Candidates are taken from 11 crystals of space group P3m1 and calculated one by one with VASP at the PBE level, until one has a density within 0.05 g/cm³ of 5.02 g/cm³.

Mean atomic mass of the candidates, known in advance:

```
candidate  mean atomic mass (u)
RbTlS                    107.30
HfIn2Se5                 100.37
Ga4Sb3As                  89.89
RbP3Te2                   72.27
CdSb2C                    91.99
GaSbTe2S                  95.75
AlGa3Sb4                  90.40
GeSn2                    103.35
MgCd2S3                   57.55
MgCd2Te3                 105.32
MgCd2Se3                  81.01
```

Earlier results for crystals of space group P3m1 show that those with a higher mean atomic mass mostly have a higher density. This guides the choice of candidates.

1. Candidate 1: RbP3Te2, result 4.24 g/cm³.
2. Since the value is below the target, AlGa3Sb4 is chosen for its higher mean atomic mass (90.40 u). Result: 4.99 g/cm³.

Search complete: this crystal meets 5.02 g/cm³.